**Selection of a crystal with a chosen effective hole mass from crystals with the zinc-blende structure**

This search runs through 11 crystals with the zinc-blende structure to find an effective hole mass of 0.352 mₑ, allowing 0.010 mₑ. Calculations with PBE in Elk are done for one crystal at a time. Relaxation of the structures was done separately, with PBEsol, before the present calculations.

The table lists the band gap of each candidate, taken from earlier calculations.

| candidate | band gap (eV) |
|---|---|
| AlP | 1.59 |
| ZnTe | 1.33 |
| MgTe | 2.47 |
| SiC | 1.36 |
| AlSb | 1.23 |
| BeS | 3.09 |
| BN | 4.48 |
| GaP | 1.58 |
| BP | 1.23 |
| GaN | 1.76 |
| AlAs | 1.47 |

For crystals with the zinc-blende structure, earlier results indicate that the effective hole mass is mostly larger where the band gap is larger. This serves as a guide.

1. The first candidate is ZnTe. Its effective hole mass comes out as 0.193 mₑ.
2. A value below the target calls for a larger band gap. The choice is MgTe, whose band gap is 2.47 eV, and its result is 0.420 mₑ.
3. Joining the last two results by a straight line gives a band gap of about 2.13 eV for the target. GaN, whose band gap is 1.76 eV, is the nearest remaining choice and gives 0.356 mₑ.

This crystal is the one sought, and the search ends.